Using UPET 0.3.1 at the PET-OMat-S level, we search for the biaxial strain in the (0001) plane that brings the density of SrCaMg4 (P6_3mc) to 2.25 g/cm³ within 0.01 g/cm³. Runs are available at -4.5, -3, -1.5 and 0 % and at no intermediate values.

Starting from 0 %, the result is 2.10 g/cm³. At this stage the result is too low. It is known that stretching a crystal usually lowers its density. The search therefore moves to -3 %, which yields 2.19 g/cm³. From a straight line through the two latest results, the target lies near -5.0 %. We use -4.5 %, the closest setting, and obtain 2.25 g/cm³. This value is within the tolerance, and the search stops here after three runs.

Below, the runs appear in the order in which they were made.

```
strain (%)  density (g/cm³)
0                      2.10
-3                     2.19
-4.5                   2.25
```